Calculations at the PBEsol level with the unnamed code were used to find the pressure for which the product of resistivity and mean free path of CuAu (P4/mmm) equals 8.032 ×10⁻¹⁶ Ω m² to within 0.020 ×10⁻¹⁶ Ω m². Runs can be performed only at the settings 0, 5, 10 and 20 GPa, and no intermediate values are accessible.

A value of 8.230 ×10⁻¹⁶ Ω m² resulted from the initial run at 0 GPa.

The first run sat at the edge of the available settings and exceeded the target. The search therefore moved inward to 5 GPa, where the result was 8.125 ×10⁻¹⁶ Ω m².

From a straight line through the two most recent points, the target is expected at about 9.4 GPa. The run at 10 GPa, the nearest available setting, yielded 8.018 ×10⁻¹⁶ Ω m².

With this value, the target is reproduced within the tolerance, and the search was terminated.